The target is a film height of 10.29 Å for GeSb2S4 (single layer), with a tolerance of 0.02 Å. We vary the biaxial strain in its plane and compute each setting with PET-MAD-S 1.6 in UPET 0.3.1. Runs are possible only at -1, -0.5, 0, +0.5 and +1 %, and the search therefore stays within this set.

At 0 %, the first calculation yields 10.53 Å. We are above the target and do not yet know the direction, so we probe +0.5 %. The result is 10.42 Å. A straight line through the two latest runs points to about +1.09 %. The closest available setting, +1 %, returns 10.28 Å. The result meets the target of 10.29 Å within the tolerance, so the search stops here.